**Search among crystals of two elements for a specified maximum zone-centre phonon frequency without LO shift**

Which of 11 crystals of two elements has a maximum zone-centre phonon frequency without LO shift of 246.0 cm⁻¹, to within 5.0 cm⁻¹? Candidates are calculated one after another with PET-OMat-S in UPET 0.3.1.

For each candidate, the mean nearest-neighbour distance is available from earlier work and appears in the table below.

| candidate | mean nearest-neighbour distance (Å) |
|---|---|
| PtW (P4/mmm) | 2.7418 |
| AlB2 (P6/mmm) | 1.9536 |
| Ca3Cd (Fm-3m) | 3.5072 |
| Co2Rh (C2/m) | 2.4993 |
| Mn2Ir7 (P-31m) | 2.6568 |
| W4Mo3 (Fmmm) | 2.7475 |
| Ta3Ga (Pm-3n) | 2.6759 |
| MnFe7 (Cmmm) | 2.4428 |
| Cu2Ru (antifluorite) | 2.4789 |
| GaN (rock salt) | 2.1377 |
| ZnPt3 (Cu3Au type) | 2.7772 |

In earlier results for crystals of two elements, those with a larger mean nearest-neighbour distance have, for the most part, a lower maximum zone-centre phonon frequency without LO shift. The selection of candidates takes this into account.

The first candidate is Ta3Ga, whose maximum zone-centre phonon frequency without LO shift comes out as 211.8 cm⁻¹.

Too low. The search turns to Mn2Ir7, whose mean nearest-neighbour distance of 2.6568 Å is smaller, and finds 247.4 cm⁻¹.

This is close enough to the target of 246.0 cm⁻¹, and the search concludes with this crystal after two runs.